# Which biaxial strain in the (0001) plane gives ZrRuN2 (R-3m) the in-plane stress we want

What biaxial strain in the (0001) plane puts the in-plane stress of ZrRuN2 (R-3m) at -6.6 GPa? Within 1.0 GPa is good enough. We try settings one by one with PET-OMAD-S+D3(BJ) in UPET 0.3.1. We can't pick any setting we like. We can run at -2, -1, +1 and +2 %, and only there.

At +2 %, the result is 12.8 GPa. That's our starting point.

The last value was too high. We know more stretching needs more tensile stress. That tells us the side to search. +1 % is next, and it gives 7.6 GPa.

Put a straight line through those two points. The target sits at roughly -1.7 %. We run -2 %, the nearest setting, and get -13.0 GPa.

A linear estimate from the last two runs says about -1.1 %. Closest available is -1 %. It gives -6.2 GPa.

This one is within the tolerance. So we are finished. It took four runs.